# A screen of crystals of space group C2/m for a given band gap

Here we have 11 crystals of space group C2/m. We want one whose band gap is 6.58 eV, give or take 0.20 eV. The runs use HSE06@PBE in GPAW, one candidate at a time. The crystal structures were relaxed beforehand with LDA.

We start from the mean atomic mass, which is known for all candidates:

| candidate | mean atomic mass (u) |
|---|---|
| Ge3SnO8 | 38.7 |
| Li5AuCl6 | 37.0 |
| Al2O3 | 20.4 |
| Li3AlGa2O6 | 23.6 |
| Si5Sn | 43.2 |
| Si3GeO8 | 23.7 |
| Li2TaNbN4 | 43.0 |
| SiGe2SnO8 | 35.0 |
| SiGe4 | 63.7 |
| HfGe3O8 | 43.7 |
| ZrHf3O8 | 62.9 |

Among crystals of space group C2/m, a higher mean atomic mass mostly goes with a smaller band gap. Earlier results show this. It guides our choice.

1. We start with ZrHf3O8. The result is 5.79 eV.
2. Too low. We need a lower mean atomic mass, so we take HfGe3O8 (43.7 u). It gives 4.06 eV.
3. The rule of thumb did not work for HfGe3O8. Its result lies further from the target. The mean atomic mass is only part of the story. We go on. Being below the target, this points to a crystal with a lower mean atomic mass, and Si3GeO8, at 23.7 u, yields 6.22 eV.
4. The straight line through the last two results reaches the target at a mean atomic mass of about 20.4 u, and Al2O3 (20.4 u) is closest among those left. It gives 6.67 eV.

With this crystal the search is complete.